Which of these 12 crystals that contain chlorine has an effective electron mass of 0.668 mₑ, within 0.020 mₑ? We calculate the effective electron mass with LAK in VASP, one candidate at a time. The following table gives the band gap for each candidate, as obtained in earlier calculations.

\begin{tabular}{lrr}
\hline
candidate & structure & band gap (eV) \\
\hline
PbCl2 & P4\_2/mnm & 3.64 \\
SnPbBi2Cl2O4 & Amm2 & 2.06 \\
CsCl & rock salt & 5.27 \\
CsCdBr2Cl & P4/mmm & 1.99 \\
K5PS4Cl2 & Amm2 & 3.04 \\
Cs2SnCl6 & Fm-3m & 3.32 \\
NaAgCl2 & R-3m & 3.27 \\
K4I3Cl & Pm-3m & 4.62 \\
CsCdBrCl2 & P4/mmm & 2.34 \\
LaClO & P4/nmm & 4.72 \\
CsCdCl3 & cubic perovskite & 2.85 \\
CsSrBr2Cl & Pm & 4.95 \\
\hline
\end{tabular}

For crystals that contain chlorine, earlier results give a useful rule: the band gap and the effective electron mass mostly rise together, so a larger band gap points to a larger effective electron mass. We let this guide the search.

The search starts at SnPbBi2Cl2O4, and the effective electron mass we obtain is 0.397 mₑ. We fell short, so next comes PbCl2, whose band gap of 3.64 eV is larger. Its result is 0.666 mₑ. This crystal meets the target of 0.668 mₑ within the tolerance, so it is the one we were looking for. The search took two runs.